Calculations with PBEsol in VASP 6.6.1 were used to find the pressure that brings the lattice parameter b of GePbB2C (Ima2) to 6.3658 Å within 0.0060 Å. The computed settings are restricted to 0, 3, 6, 9 and 12 GPa.

At 0 GPa, the first calculation yields 6.4524 Å.

The result is too high. The side of the next step is fixed by the fact that pressure usually shortens the lattice parameters, and the run at 3 GPa gave 6.4208 Å.

A straight line through the last two runs reaches the target at about 8.2 GPa. The nearest available setting is 9 GPa, which gives 6.3661 Å.

This value lies within the tolerance of the target, and the search stops here.

All runs are summarized in the table below, in the sequence in which they were carried out.

| pressure (GPa) | b (Å) |
|---|---|
| 0 | 6.4524 |
| 3 | 6.4208 |
| 9 | 6.3661 |